### Target density for BeSO4 (I-4): scan of pressure

Calculations with AM05 in VASP determine the pressure that brings the density of BeSO4 (I-4) to 2.519 g/cm³ within 0.020 g/cm³. Calculations can be run at 0, 1.5, 3 and 4.5 GPa and at no other settings.

At 3 GPa the value is 2.614 g/cm³.

As pressure raises the density, a value that is too high points to 0 GPa. That run gives 2.388 g/cm³.

A straight line through the last two runs reaches the target at about 1.7 GPa. The nearest available setting, 1.5 GPa, gives 2.506 g/cm³.

The search is complete after three runs, as this result lies within tolerance.